YCd2 (P6/mmm): finding the biaxial strain in the (11-20) plane that gives a target density

The aim was a density of 7.04 g/cm³ for YCd2 (P6/mmm), within 0.02 g/cm³, by varying the biaxial strain in the (11-20) plane. Calculations used PET-MAD-S 1.6 in UPET. Only 0, +1.5, +3 and +4.5 % are available as settings for the runs.

We started at +3 %. This gives 6.91 g/cm³.
The current result is too low. Because stretching a crystal usually lowers its density, the search moved to +1.5 %, which gave 7.04 g/cm³.
The target was 7.04 g/cm³, and this result is within the tolerance. The search ended after two runs.